Using PBEsol in VASP, we look for the strain along [001] under uniaxial stress that brings the effective hole mass of ZrHf2TiO8 (P2/m) to 2.003 mₑ, within 0.005 mₑ. You may choose only among 0, +0.5, +1 and +1.5 %, since no other settings can be run.

A first calculation at 0 % yields 1.989 mₑ.

The first run was made at an extreme setting, and the result was below the target. This leaves settings on one side only. We therefore try +1 % next and obtain 2.035 mₑ.

The last two runs define a straight line, which crosses the target at about +0.30 %. At +0.5 %, the nearest available setting, the result is 2.005 mₑ.

This is within the tolerance, so the search ends after three runs.